Using rigid-ion Morse in LAMMPS 22 Jul 2025, we determine at which strain along [001] under uniaxial stress the density of SrO (rock salt) comes to 5.017 g/cm³, within 0.007 g/cm³. Calculations are available only at the following settings: -2, -1, 0, +1 and +2 %.

At 0 %, the starting point, the result is 5.053 g/cm³. Because stretching a crystal usually lowers its density, a result that is too high tells us which side to search on. The next run uses +1 % and gives 5.016 g/cm³. Since this lies within the tolerance, the search is finished.